## Locating a target mean nearest-neighbour distance among crystals of space group Pmn2_1

The search covers 13 crystals of space group Pmn2_1, with a mean nearest-neighbour distance of 1.985 Å, within 0.030 Å, as the aim. One candidate at a time is calculated with PW91 in SIESTA. The mean atomic mass of each candidate is already known and is listed below.

| candidate | mean atomic mass (u) |
|---|---|
| Pt2SiGe | 123 |
| CoNiSi2 | 43 |
| Al2CoNi | 43 |
| MgZnTe2 | 86 |
| Ir2SiGe | 121 |
| CoNiGe2 | 66 |
| YTi2AgO6 | 39 |
| TiPdSi2 | 53 |
| HfTiN | 80 |
| LiYTi2O6 | 29 |
| CoAuSi2 | 78 |
| ZrTiGe2 | 71 |
| YTi2CuO6 | 34 |

Since earlier results for crystals of space group Pmn2_1 mostly pair a higher mean atomic mass with a larger mean nearest-neighbour distance, the search is steered accordingly.

The search starts with CoNiGe2, which gives 2.352 Å. Too high. Moving to a lower mean atomic mass, the next candidate is LiYTi2O6 (29 u), which gives 1.937 Å. A straight line through the two latest results suggests a mean atomic mass near 33 u. The remaining crystal closest to it is YTi2CuO6 (34 u), with a result of 1.930 Å. For YTi2CuO6, the result departs from the target despite the rule of thumb. The mean atomic mass is evidently not the only factor, and the search proceeds. Since the result is too low, YTi2AgO6 is taken next, with its higher mean atomic mass of 39 u. It gives 1.991 Å. This crystal is therefore the one sought, found after four runs.